Problem: find the biaxial strain in the (001) plane for which the mean nearest-neighbour distance of GaIn3Sb2As2 (P-4m2) is 2.665 Å, within 0.001 Å. Method: calculations with PET-OMAD-S, carried out in UPET 0.3.1. We are restricted to runs at -0.75, 0, +0.75 and +1.5 %.

The first run, at 0 %, gives 2.654 Å.

The value so far is too low. Since stretching a crystal usually moves its atoms apart, the next setting to try is +1.5 %, which gives 2.667 Å.

The results at 0 % and +1.5 % enclose the target. A run at +0.75 %, in between, gives 2.661 Å.

The search ends without a match. The results for +0.75 % and +1.5 %, which sit next to each other among the available settings, lie on either side of 2.665 Å, and neither is within the tolerance. The best of them is +1.5 % with 2.667 Å. A straight line between them meets the target near +1.25 %.